Which biaxial strain in the (001) plane gives ZrRu (CsCl type) a basal-plane Drude plasma energy of 4.32 eV? A deviation of up to 0.05 eV is accepted. The basal-plane Drude plasma energy is calculated with r2SCAN in the unnamed code. Only -3, -1.5, +1.5 and +3 % are open to calculation.

At -3 %, the result is 5.26 eV. The result is too high, and the first run sat at the edge of the range. So only one direction is left. Running -1.5 % gives 4.97 eV.

The linear estimate from the last two runs is about +1.9 %. We take +1.5 %, the nearest available, and obtain 4.62 eV. Assuming a straight line through the last two runs, the target falls at about +4.1 %. The nearest setting, +3 %, gives 4.35 eV. The target is 4.32 eV, and this result lies within the tolerance. We stop here.